The volume per atom of ZnGaAsS (R3m) as a function of biaxial strain in the (0001) plane

At which biaxial strain in the (0001) plane does the volume per atom of ZnGaAsS (R3m) reach 21.52 Å³, within 0.05 Å³? We answer this with PBEsol calculations in Quantum ESPRESSO. The choice of settings is limited to -1.6, -0.8, 0, +0.8 and +1.6 %.

The first run, at 0 %, gives 21.02 Å³.
So far the result is too low. We know that stretching a crystal usually gives it more volume. This points to +0.8 % as the next setting, which gives 21.27 Å³.
The last two runs define a line that meets the target near +1.60 %. Running at +1.6 %, the nearest setting, gives 21.52 Å³.
The value is close enough to the target, so the search ends after three runs.